For NiCu8Ag6Pt (Pm), the biaxial strain in the (010) plane is sought at which the volume per atom comes to 14.26 Å³, with a tolerance of 0.03 Å³. The runs are EAM calculations performed in LAMMPS 22 Jul 2025. The available runs are restricted to -2.4, -1.2, 0, +1.2 and +2.4 %, and no intermediate settings can be computed.

At 0 %, the first calculation yields 14.16 Å³. The current value is too low. It is known that stretching a crystal usually gives it more volume. The search therefore moves to +1.2 %, which yields 14.33 Å³. The target, 14.26 Å³, lies between the results for 0 % and +1.2 %, which are neighbouring settings, but neither result is within the tolerance. The closest is +1.2 %, with 14.33 Å³. A linear interpolation between the two results reaches the target at about +0.7 %.